Goal: find the biaxial strain in the (001) plane at which the band gap of CdF2 (fluorite) reaches 5.12 eV, within 0.01 eV. Calculations with HSE06 in VASP. Geometry came from a prior PBEsol relaxation. Only 0, +0.75, +1.5 and +2.25 % are open for calculation.

The starting run, at 0 %, yields 5.22 eV. Starting at an end of the range gave a value that was too high. That leaves settings on one side only. The next run uses +1.5 % and gives 5.12 eV. That meets the target of 5.12 eV within tolerance. Search closed after two runs.